# Strain along [100] under uniaxial stress as a means to set the uniaxial stress of SnSiO4 (Cmmm)

At which strain along [100] under uniaxial stress does the uniaxial stress of SnSiO4 (Cmmm) reach 4.2 GPa, within 0.4 GPa? We answer this with LDA calculations in Quantum ESPRESSO 7.5. Calculations are available only at -1, -0.5, +0.5 and +1 %.

A first calculation at -0.5 % yields -2.1 GPa. With the value too low, the next step follows from physics: more stretching needs more tensile stress. Hence +0.5 %, giving 2.2 GPa.

The last two results, joined by a straight line, meet the target near +0.97 %. At +1 %, the closest available setting, the value is 4.2 GPa. This satisfies the tolerance, and the search is complete after three runs.